We sought the biaxial strain in the (001) plane at which the in-plane stress of Al2NiRu (P4/mmm) reached 8.26 GPa to within 0.90 GPa, using PET-OMat-S calculations in UPET. The search was limited to the settings for which runs were possible, namely -3, -1.5, +1.5 and +3 %.

The first run, at −1.5 %, gave −4.52 GPa.

Because more stretching needs more tensile stress, and the value so far was too low, we moved to +1.5 %. It gave 4.50 GPa.

Following a straight line through the previous two runs to about +2.8 %, we ran at the nearest setting, +3 %, and obtained 8.83 GPa.

That result lay close enough to the target of 8.26 GPa, so no further runs were made.